Runs with PBE in the unnamed plane-wave code determine the uniaxial strain along z at which SiC (P6_3mc) has a pressure of -4.4 GPa, within 0.2 GPa. Only the settings +0.75, +1.5, +2.25 and +3 % are available for this search.

A first run at +1.5 % returns -3.0 GPa. So far the result is too high, and stretching a crystal lowers the pressure in it. The next run therefore uses +2.25 % and yields -4.4 GPa. With this result inside the tolerance, the search concludes after two runs.